At which share of Ni replaced by Pt does the transverse speed of sound of YFeNi4 (P-6m2) come to 1.92 km/s, within 0.03 km/s? Calculations with SevenNet-0 in SevenNet give the answer. Calculations are available only at the following settings: 25, 50, 75 and 100 %.

A first calculation at 100 % yields 1.77 km/s. With the first run at the edge of the range and its value too low, there is just one direction left. We continue with 75 % and obtain 1.90 km/s. The result lies within the tolerance, and no further runs are needed.